Searching among crystals that contain hafnium for a prescribed band gap

The question here is which of 12 crystals that contain hafnium has a band gap of 3.206 eV, within 0.200 eV. The band gap is calculated with HSEsol in VASP 6.6.1, for one candidate at a time. The geometries on which these values rest were obtained earlier by relaxation with LDA. Each candidate's mean atomic mass is known beforehand, as the following table shows.

```
candidate           mean atomic mass (u)
Hf2SiGeO8 (I-4)                    48.81
Y4ZrHfSi2O14 (Cm)                  41.16
Hf3TiO8 (Immm)                     59.28
HfHg2Se4 (I-4)                    127.94
Ba2HfPbO6 (P4/mmm)                 75.63
Sc4ZrHfSi2O14 (Cm)                 33.17
HfO2 (P3_121)                      70.16
HfO2 (rutile)                      70.16
HfWO4 (I-4m2)                      71.05
ZrHfIn4Si2O14 (Cm)                 45.87
Ba2ZrHfO6 (P4/mmm)                 64.04
Ba2HfTiO6 (Pmm2)                   59.70
```

Earlier results for crystals that contain hafnium show that those with a higher mean atomic mass mostly have a smaller band gap. This guides the choice among the candidates.

A first calculation, for Ba2ZrHfO6, gives 4.864 eV.

Since the result exceeds the target, we turn to a higher mean atomic mass and take Ba2HfPbO6, with 75.63 u, which gives 3.344 eV.

This is the crystal that was sought, and the search ends here.